A search among crystals of four elements for a crystal with a given mean nearest-neighbour distance

Aim of this experiment: find, among 11 crystals of four elements, one with a mean nearest-neighbour distance of 2.6911 Å (tolerance 0.0300 Å). Method: r2SCAN in VASP 6.6.1, one candidate after the other. Before the search, the mean atomic mass of each candidate is available. The values are these:

```
candidate,mean atomic mass (u)
In6SbAs4P (Pm),95
Ba2TaAsO6 (P4/mmm),63
Cd4Te2SeS (R3m),102
MgSnP2C2 (Pmm2),38
ZnSiAsP (I2_12_12_1),50
SrTl2PbI6 (C2/m),146
YScIn2N4 (Cm),52
AlCoBi2O6 (R3),60
Sc2Al3GaN6 (Amm2),27
AlIn2BN4 (Cm),40
Zr2HfSiN4 (Pmm2),56
```

The choice is guided by earlier results for crystals of four elements. In those, crystals with a higher mean atomic mass mostly show a larger mean nearest-neighbour distance. The first calculation, for Ba2TaAsO6, gives 2.1774 Å. Since we are below the target, we move to a higher mean atomic mass. Cd4Te2SeS, at 102 u, gives 2.6782 Å. This crystal is therefore the one we were looking for, and the search ends after two runs.